At which pressure does the volume per atom of Na2Ti3Cl8 (R-3m) reach 22.2 Å³, within 0.1 Å³? We answer this with PBE calculations in VASP 6.6.1. Our calculations admit no settings other than 0, 1, 2 and 4 GPa.

A first calculation at 0 GPa returns 23.7 Å³. The value so far is too high. Since pressure lowers the volume per atom, the next run moves to 1 GPa, which gives 22.9 Å³. The last two runs, joined by a straight line, point to roughly 1.9 GPa. We choose 2 GPa, the nearest available setting, and find 22.2 Å³. With this value inside the tolerance, the search stops. It takes three runs in all.